Target: a Young's modulus of 78.03 GPa, within 2.00 GPa, among 8 crystals of space group P4/mmm that contain fluorine. Each candidate is calculated with PET-OMAD-S in UPET 0.3.1, one after the other. Values of the mean nearest-neighbour distance, known from earlier calculations, are available for every candidate:

```
candidate  mean nearest-neighbour distance (Å)
HfSF2                                    2.145
SnSF2                                    2.167
K2HF                                     2.700
CaPbF4                                   2.411
SrCaF4                                   2.396
ZrSF2                                    2.167
TiSF2                                    2.033
SrPbF4                                   2.511
```

Among crystals of space group P4/mmm that contain fluorine, a larger mean nearest-neighbour distance mostly goes with a lower Young's modulus, according to earlier results. This guides the choice of candidates.

For SrCaF4, the first candidate, the result is 99.05 GPa. With the value too high, SrPbF4 follows, with a larger mean nearest-neighbour distance of 2.511 Å. It yields 67.38 GPa. A straight line through the last two results puts the target at a mean nearest-neighbour distance of about 2.472 Å. Of the remaining candidates, CaPbF4 comes nearest, at 2.411 Å, and gives 78.00 GPa. That is within the tolerance, which ends the search with this crystal.